This section determines the pressure for which the lattice parameter b of CoGe2 (Cmce) is 5.5411 Å within 0.0050 Å. All runs use PET-OMAD-S in UPET. Runs are available at 0, 2, 4 and 8 GPa and at no intermediate or further settings.

Starting at 0 GPa, the calculated value is 5.5899 Å.

Because pressure usually shortens the lattice parameters, a value that is too high indicates which side to search. The next setting was 2 GPa, and the result was 5.5640 Å.

Drawing a straight line through the last two points puts the target near 3.8 GPa. The run at 4 GPa, the nearest available setting, gives 5.5402 Å.

This is within the tolerance, so the search ends after three runs.